### The biaxial strain in the (0001) plane at which ZrWN2 (P-6) reaches a set mean nearest-neighbour distance

Runs with MACE-MPA-0 in MACE 0.3.16 are used to find the biaxial strain in the (0001) plane at which ZrWN2 (P-6) reaches a mean nearest-neighbour distance of 2.080 Å. A deviation of up to 0.001 Å is accepted. Calculations are available only at -3, -2, -1 and 0 %.

Run 1 is at 0 % and gives 2.108 Å.

A result that is too high calls for a change of setting. The change is chosen because stretching a crystal usually moves its atoms apart. -1 % is taken next. It yields 2.097 Å.

A straight line through the last two runs reaches the target at about -2.5 %. The nearest available setting is -3 %. It gives 2.080 Å.

The tolerance is met. The search took three runs in total.